### Screening sheets that contain chlorine by electron affinity

Among 16 sheets that contain chlorine, I want one whose electron affinity is 4.74 eV, within 0.10 eV. I run rev-vdW-DF2 in VASP 6.6.1, one candidate after another.

I start from the band gaps calculated earlier for each candidate.

| candidate | form | band gap (eV) |
|---|---|---|
| MnGeCl6 | 2 layers | 0.8 |
| AlCl3 | single layer | 5.5 |
| CoIrCl6 | single layer | 1.1 |
| MnCl2 | single layer | 1.5 |
| Mg3ICl5 | single layer | 4.8 |
| MnCdCl4 | 2 layers | 1.8 |
| MoCl3 | 2 layers | 0.4 |
| PbCl2 | parallel, Cl over a deeper Cl | 2.9 |
| NiCl2O8 | single layer | 1.5 |
| SnPbCl2O2 | single layer | 2.1 |
| Ge2NCl | single layer | 1.0 |
| CdSnCl4 | 2 layers | 2.9 |
| NiCl2 | single layer | 1.0 |
| ScAlCl6 | 2 layers | 3.8 |
| BiClO | single layer | 2.8 |
| CoAs2PCl2 | single layer | 0.2 |

Previous results for sheets that contain chlorine link band gap and electron affinity. Those with a larger band gap mostly have a smaller electron affinity, and I choose on that basis.

Starting with ScAlCl6: 4.38 eV. Too low a result was obtained, and the next candidate, CdSnCl4, was picked for its smaller band gap of 2.9 eV. Its result is 4.05 eV. Against expectation, CdSnCl4 ends up further from the target. Other things besides the band gap matter. I carry on. We need a higher value, so we move to a smaller band gap. MnCdCl4 has 1.8 eV and gives 4.70 eV. So this is the one, and I stop here.